Searching crystals that contain manganese for a target formation energy

This section searches 9 crystals that contain manganese for a formation energy of -0.7395 eV/atom, with a tolerance of 0.0500 eV/atom. Each candidate is calculated in turn with PBEsol using VASP. The mean nearest-neighbour distance of the candidates, as obtained in earlier calculations, is summarised in the following table.

| candidate | mean nearest-neighbour distance (Å) |
|---|---|
| Mn2SbAs (P-3m1) | 2.5392 |
| MnFe3Ni2Pt2 (Amm2) | 2.5383 |
| Ba3Mn2S8 (R-3m) | 2.3158 |
| MnFe3CoPd3 (P-4m2) | 2.5607 |
| V2MnCuS7 (C2) | 2.2242 |
| Mn3Pt2Mo3 (P-6m2) | 2.5668 |
| MnAu4 (C2/m) | 2.8130 |
| Mn3Ga (I4/mmm) | 2.5404 |
| MnCuO2 (P-1) | 1.8446 |

The choice of candidates is guided by earlier results for crystals that contain manganese, in which a larger mean nearest-neighbour distance mostly coincides with a higher formation energy.

Starting with Mn3Ga, the formation energy is found to be -0.0994 eV/atom. Because the result is too high, V2MnCuS7 is calculated next. Its mean nearest-neighbour distance of 2.2242 Å is smaller, and it yields -0.4781 eV/atom. The result lies above the target. The search therefore moves to MnCuO2, whose mean nearest-neighbour distance is smaller at 1.8446 Å, and obtains -1.2472 eV/atom. Taken together with the rule that guided the search, the results so far place the mean nearest-neighbour distance of the wanted crystal between 1.8446 Å and 2.2242 Å. None of the untried candidates has a mean nearest-neighbour distance in that interval, so the search ends here after three runs. The closest result was that of V2MnCuS7, at -0.4781 eV/atom.